# Which thickness of a film with (100) faces gives MgZnO2 (Ama2) the electron affinity we want?

Using PBE in SIESTA, I look for the thickness of a film with (100) faces at which the electron affinity of MgZnO2 (Ama2) equals 3.21 eV, within 0.02 eV. For this exercise, runs are possible at 4.9, 8.2, 11.5 and 14.8 Å only.

I begin with 11.5 Å, which yields 3.50 eV.

The value is above the target. With a single run I cannot tell the direction, so I try 8.2 Å next and get 3.44 eV.

I keep going the same way, to 4.9 Å, since the last step was right but too short. It yields 3.20 eV.

That is close enough to 3.21 eV, and the search ends.

For reference, I collect every run from the steps above in the following table, in the order in which they were made.

| thickness (Å) | electron affinity (eV) |
|---|---|
| 11.5 | 3.50 |
| 8.2 | 3.44 |
| 4.9 | 3.20 |